Which of the crystals of space group P-43m that contain antimony has the wanted mean nearest-neighbour distance?

The goal is a mean nearest-neighbour distance of 2.68 Å, within 0.01 Å. The candidates are 11 crystals of space group P-43m that contain antimony. We calculate them one after the other with WC, using SIESTA 5.4.2.

The table below lists the known mean atomic mass of each candidate.

| candidate | mean atomic mass (u) |
|---|---|
| Mg3Sb2P4 | 48.93 |
| In4Sb3As | 112.44 |
| AlIn3Sb4 | 107.31 |
| Mg3SbAsP4 | 43.72 |
| GaIn3Sb4 | 112.65 |
| Ga3InSb4 | 101.38 |
| Al3GaSb4 | 79.71 |
| In4SbAs3 | 100.73 |
| Al3InSb4 | 85.35 |
| Ga4Sb3P | 84.39 |
| Al4Sb3P | 63.02 |

This rule holds for crystals of space group P-43m that contain antimony in earlier results: if the mean atomic mass is higher, the mean nearest-neighbour distance is mostly larger too. It guides the search.

We start with Ga4Sb3P. Its mean nearest-neighbour distance comes out as 2.52 Å. The result is too low, so we go to a higher mean atomic mass. The next candidate is GaIn3Sb4 (mean atomic mass 112.65 u). We get 2.75 Å. We draw a straight line through the last two results. It points to a mean atomic mass of about 104.05 u. The closest remaining crystal is Ga3InSb4 (101.38 u). Its result is 2.70 Å. From the last two points, a straight line suggests a mean atomic mass near 96.87 u. We take In4SbAs3, which has 100.73 u. The result is 2.69 Å. This matches the target of 2.68 Å. The search ends here.